In this example we had 14 crystals that contain indium and wanted to find one with a bulk modulus of 60 GPa, within 4 GPa. We calculated the bulk modulus with MACE-MPA-0 in MACE, one candidate at a time. Earlier calculations had given us the formation energy for each candidate. The table below lists them.

```
candidate    structure  formation energy (eV/atom)
In2SbP            P3m1                       −0.13
In4SbP3          I-42m                       −0.18
Mg2InTlH6       P4/mmm                        0.03
YScIn2N4          Imma                       −0.75
AlGa2In2As5         Cm                       −0.32
InBAsN            P3m1                       −0.04
InNiCuAg        P4/mmm                        0.03
Ga4InP5            I-4                       −0.38
Ti4AlInO2        P-6m2                       −1.44
ScZn3InO6          R3m                       −2.04
ScAlIn2O6       P4/mmm                       −1.98
In2Si3O9      P6_3/mcm                       −2.45
In3SbPN           Imm2                        0.06
ScInO3              R3                       −2.62
```

We used a trend seen in earlier results for crystals that contain indium: those with a higher formation energy mostly had a lower bulk modulus. This guided which candidate we picked.

Our first calculation was for In2Si3O9, which gave 132 GPa.

Since the value was too high, the next candidate needed a higher formation energy. We took YScIn2N4 (−0.75 eV/atom), which gave 159 GPa.

The result for YScIn2N4 moved away from the target, against the rule of thumb. So the formation energy was not all that mattered. We continued the search. We were above the target. Following the rule of thumb, we tried Mg2InTlH6, whose formation energy of 0.03 eV/atom is higher. The result was 39 GPa.

From a linear estimate through the last two points, the target lay near a formation energy of −0.11 eV/atom. The nearest candidate left was In2SbP, with −0.13 eV/atom. Its result was 50 GPa.

Too low. We moved to a crystal with a lower formation energy and chose Ga4InP5, at −0.38 eV/atom. Its result was 78 GPa.

A straight line through the last two results gave about −0.22 eV/atom for the formation energy we needed. The closest candidate still available was In4SbP3, at −0.18 eV/atom, and it gave 60 GPa.

Since this matched the target of 60 GPa closely enough, we had found the crystal we wanted.